For AlW2N (P6_3/mmc), the biaxial strain in the (11-20) plane is sought at which the volume per atom equals 12.545 Å³, within 0.020 Å³. Calculations with PET-OMat-S, carried out in UPET, provide the answer. The available settings are restricted to -3, -2, -1 and 0 %, and no intermediate values can be computed.

Starting at 0 %, one obtains 12.921 Å³. At this stage the result is too high. It is known that stretching a crystal usually gives it more volume, and the search therefore moves to -2 %, where the value is 12.658 Å³. A straight line through the last two runs reaches the target at about -2.9 %. The nearest available setting is -3 %, which gives 12.558 Å³. This value lies within the tolerance, so no further runs are needed.